We ask which of 16 crystals that contain nitrogen has a maximum zone-centre phonon frequency without LO shift of 705 cm⁻¹, within 6 cm⁻¹, and calculate the maximum zone-centre phonon frequency without LO shift one candidate at a time with PET-OMat-S in UPET. Earlier calculations give the mean nearest-neighbour distance of each candidate, as the table lists.

| candidate | structure | mean nearest-neighbour distance (Å) |
|---|---|---|
| ZrNb4C2N3 | P-6m2 | 2.2497 |
| Nb4CrC2N3 | P-6m2 | 2.1958 |
| YScIn2N4 | Pmm2 | 2.3199 |
| ZrHfTi2N4 | P4/mmm | 2.1988 |
| ZrTi2NbN4 | P4/mmm | 2.1660 |
| Sc2InB2N5 | R-3m | 2.0742 |
| ZrRuN2 | R-3m | 2.1967 |
| GaInN2 | R-3m | 2.2146 |
| TaCr5N6 | Cm | 2.0120 |
| Hf4Mo3C3N4 | I4mm | 2.1782 |
| YZr2InN4 | Cmmm | 2.3242 |
| ZrMo3N4 | Cmmm | 2.1666 |
| Sc2AlN3 | Cmcm | 2.0974 |
| V3CdN | Pm-3m | 2.1768 |
| Bi3N5 | Imm2 | 2.2396 |
| Mg6Zn2CN | P4/mmm | 2.3366 |

Earlier work on crystals that contain nitrogen shows the maximum zone-centre phonon frequency without LO shift mostly falling as the mean nearest-neighbour distance rises, so candidates with a larger mean nearest-neighbour distance are expected to have a lower maximum zone-centre phonon frequency without LO shift. Our first calculation, on YZr2InN4, returns 549 cm⁻¹. Too low. The next candidate, Sc2AlN3, has a smaller mean nearest-neighbour distance (2.0974 Å) and yields 646 cm⁻¹. The value falls short, so we move to TaCr5N6, with a smaller mean nearest-neighbour distance of 2.0120 Å. It returns 769 cm⁻¹. From a linear estimate, the target lies at a mean nearest-neighbour distance of about 2.0564 Å. Among the candidates left, Sc2InB2N5 is closest with 2.0742 Å, giving 705 cm⁻¹. With this result the search finds its crystal and stops after four runs.